### Searching crystals of space group R3 that contain oxygen for a target Young's modulus

Goal of this workflow: among 9 crystals of space group R3 that contain oxygen, find one whose Young's modulus is within 6 GPa of 277 GPa. The candidates are calculated one at a time in UPET 0.3.1 at the PET-OMat-S level.

From earlier calculations, the volume per atom of every candidate is already known:

```
candidate	volume per atom (Å³)
Cr2BiAsO6	12.62
HfZnFe2O6	11.18
YV3O6	11.54
Al2FeRuO6	9.87
Ti2CoNiO6	10.46
Al2CoNiO6	9.06
V2InTlO6	25.41
LiNbMoO6	12.31
V3CrO6	10.64
```

Previous results for crystals of space group R3 that contain oxygen show Young's modulus mostly decreasing as volume per atom increases, so the candidates are chosen with that in mind.

First up is HfZnFe2O6. The calculation gives a Young's modulus of 178 GPa. Too low, so we pick a candidate with a smaller volume per atom. Al2FeRuO6 has 9.87 Å³ and gives 230 GPa. That is too low, so we move to a crystal with a smaller volume per atom: Al2CoNiO6, at 9.06 Å³. It gives 277 GPa. This crystal meets the target within the tolerance. The search took three runs in total.